Which biaxial strain in the (0001) plane gives Mn2P2Se3S3 (R3) a minimum direct gap of 1.095 eV, within 0.005 eV? To find out, we calculate the minimum direct gap with vdW-DF-cx in SIESTA 5.4.2 at several settings. We did not relax the structures with the same method: that step had already been done with rev-vdW-DF2. We can carry out runs at 0, +1, +2 and +3 % and at no other settings.

The first run, at 0 %, gives 1.063 eV. Starting at an end of the range gave a value that was too low. That leaves a single direction to search in, and the next choice is +2 %. It yields 1.123 eV. The last two points, joined by a straight line, reach the target at about +1.1 %. At +1 %, the nearest setting, the result is 1.095 eV. The search is finished, since this value is close enough to 1.095 eV. It took three runs.

For reference, every run from the steps above is collected in the following table, in the order in which it was made.

```
strain (%)  minimum direct gap (eV)
0                             1.063
2                             1.123
1                             1.095
```